Search over biaxial strain in the (001) plane for a specified volume per atom of Ca2GeO4 (I4/mmm)

Using PBEsol in VASP 6.6.1, runs on Ca2GeO4 (I4/mmm) are made at several values of biaxial strain in the (001) plane until the volume per atom comes to 11.407 Å³, within 0.020 Å³. No settings other than -1.5, -0.75, 0, +0.75 and +1.5 % could be computed in this series.

The series began at 0 %, with a result of 11.647 Å³. Since the value so far is too high and stretching a crystal usually gives it more volume, the search continued with -1.5 %. This run gave 11.418 Å³. The result agrees with the target of 11.407 Å³ within the tolerance, so no further runs are needed. The search took two runs.